**Picking out one of the crystals of three elements by its refractive index**

The task here is to pick out, from 12 crystals of three elements, one with a refractive index of 2.963 to within 0.050. The refractive index is calculated one crystal after another, using PBEsol in the unnamed plane-wave code.

For each candidate, the band gap from earlier calculations is as follows.

| candidate | structure | band gap (eV) |
|---|---|---|
| HfTi3O8 | C222 | 2.3 |
| MgCO3 | R-3c | 5.0 |
| Li2PtH6 | Fm-3m | 2.5 |
| ScInN2 | Fd-3m | 1.6 |
| ZrZnN2 | P3m1 | 2.1 |
| Al4GaP5 | I-4 | 1.5 |
| PaNa3F8 | I4/mmm | 4.5 |
| Zr3HfO8 | P-42m | 4.1 |
| MgZn4S5 | I-4m2 | 2.2 |
| AlAgO2 | P6_3/mmc | 1.5 |
| BaMgC4 | Cmmm | 1.6 |
| AgBS2 | I-42d | 1.8 |

Among crystals of three elements, a larger band gap has mostly gone with a lower refractive index in earlier results, so the search uses that as a guide.

1. HfTi3O8 goes first and comes out at 2.445.
2. The result is below the target, so the next candidate should have a smaller band gap. Al4GaP5 has 1.5 eV and comes out at 2.955.

This result fits, so this crystal is the answer and the search ends.